### Which share of Ag replaced by Cu brings Ag (hcp) to the wanted lattice parameter c

You wanted to know at which share of Ag replaced by Cu Ag (hcp) has a lattice parameter c of 4.213 Å, to within 0.020 Å. I ran EAM in LAMMPS 22 Jul 2025 at several settings to find out. Only 0, 25, 50, 87.5 and 100 % are available as settings for these runs.

I started at 100 %, which gave 4.162 Å.

After the first result came back too low at an end of the range, the search could only go one way. 50 % was next in line and returned 4.471 Å.

The last two runs, joined by a straight line, point to roughly 92 %. I used 87.5 %, the closest available, and it gave 4.241 Å.

Neither of the adjacent settings 87.5 % and 100 % gets within the tolerance, although 4.213 Å lies between what they give. The best of them is 87.5 %, with 4.241 Å. By linear interpolation the target would be reached at about 92 %, which is not one of the available settings.